For GaAlP2 (P-4m2), the share of P replaced by As giving a lattice parameter c of 5.67 Å, with a tolerance of 0.01 Å, was searched for. The calculations were carried out at the PBEsol level using VASP. Runs are available at 0, 25, 50, 75 and 100 % only.

At 25 %, a value of 5.50 Å was obtained in the first run. The first value lies below the target. To establish which way to proceed, a second run was carried out at 75 %. The result was 5.61 Å.

The direction of the last step was correct, but a larger change was required. At 100 %, 5.67 Å was obtained. The search was concluded at 100 %, where 5.67 Å meets the target of 5.67 Å. Altogether, three runs were needed.